Target: an effective electron mass of 0.20 mₑ, within 0.02 mₑ. Candidates: 14 crystals that contain bismuth. Each is calculated with PBE in GPAW, one at a time.

The band gap of each candidate is known from earlier calculations:

```
candidate,structure,band gap (eV)
LaAl2BiO6,P4/mmm,2.9
Ba2TaBiO6,Fm-3m,2.6
ScBiO3,R3c,3.1
Cs3KAg2Bi2,Pm,0.7
Cs3KAg2BiSb,Pm,0.9
ScBiSeO2,I4mm,1.2
Na2Sr6BiSbO12,R-3,2.1
TaBiSe4,I4_1/amd,2.4
Ga2InBiO6,R3,1.8
Cs2LiBi,Cmcm,0.6
NaZr2BiO6,Amm2,3.3
CdBi2S4,I-42d,1.0
TlBiSeS,C2/m,0.4
NaBiTeSe,R3m,1.1
```

In earlier results for crystals that contain bismuth, band gap and effective electron mass mostly rise together. We pick candidates with this in mind.

The first candidate is CdBi2S4. Its effective electron mass comes out at 0.23 mₑ. To bring the value down, a crystal with a smaller band gap is chosen. This is Cs3KAg2BiSb (0.9 eV), which gives 0.22 mₑ. This crystal is the one that was looked for.